A target isotopically pure lattice thermal conductivity at 300 K of 17.79 W/(m K) for La2SO2 (P-3m1), within 0.50 W/(m K), is approached by varying the pressure, with each run computed using PET-OMat-S+D3(BJ) in UPET. Calculations were restricted to 0, 2, 4, 6 and 8 GPa.

The first run, at 0 GPa, gives 10.92 W/(m K).
The value from the first run at an extreme setting was found to be too low, which left settings on one side only. 2 GPa was taken next and gave 12.98 W/(m K).
Linear estimation based on the last two runs gives a setting of about 6.7 GPa. The run at 6 GPa, the closest available, results in 17.56 W/(m K).
The result falls within the tolerance, and the search was terminated at this point.